Goal: a net spin moment per atom of 1.49 μB (tolerance 0.04 μB) among 11 crystals of space group P-3m1 that contain oxygen. Method: PBE in VASP, one candidate per run.

The mean nearest-neighbour distance of each candidate is known from earlier calculations and is listed below.

```
candidate  mean nearest-neighbour distance (Å)
Na2CoNiO4                                2.070
Cr2MoO9                                  1.820
ScCrAu2O4                                2.067
Ni2CuO3                                  2.078
GaInFe2O6                                2.002
BaCu2GeO4                                1.939
Sr2MnSnO6                                2.081
CdCu2SiO4                                1.913
NaLiFe4O6                                2.110
CoNi2O3                                  2.112
CdCu2SnO4                                1.926
```

For crystals of space group P-3m1 that contain oxygen, earlier results show that a larger mean nearest-neighbour distance mostly goes with a larger net spin moment per atom, and I choose the next candidate on that basis.

1. I began with ScCrAu2O4, whose net spin moment per atom I calculated as 0.38 μB.
2. The result is below the target. Next came NaLiFe4O6, with a larger mean nearest-neighbour distance of 2.110 Å, which gave 1.50 μB.

This crystal is the one I was looking for.